Which of 9 crystals of space group P-3m1 has a maximum zone-centre phonon frequency without LO shift of 280.6 cm⁻¹, within 10.0 cm⁻¹? The maximum zone-centre phonon frequency without LO shift is calculated with r2SCAN+D3(BJ) in GPAW 26.7.0, one candidate at a time.

The table lists the volume per atom of each candidate, as obtained in earlier calculations.

\begin{tabular}{lr}
\hline
candidate & volume per atom (Å³) \\
\hline
Ga2SeS & 23.13 \\
In2SeS & 27.91 \\
SiH & 15.81 \\
Al2SeS & 23.32 \\
BaNa2S2 & 26.68 \\
HfSnSe4 & 25.72 \\
K2BaS2 & 32.08 \\
WTeSe & 22.79 \\
HfTiS4 & 20.71 \\
\hline
\end{tabular}

Earlier results for crystals of space group P-3m1 show that a larger volume per atom mostly goes with a lower maximum zone-centre phonon frequency without LO shift. This guides the choice among the candidates.

For SiH, the first candidate, the maximum zone-centre phonon frequency without LO shift is 2203.0 cm⁻¹. This is too high, so a crystal with a larger volume per atom comes next: In2SeS, with 27.91 Å³. It gives 281.9 cm⁻¹. The value falls inside the tolerance, so the search stops with this crystal.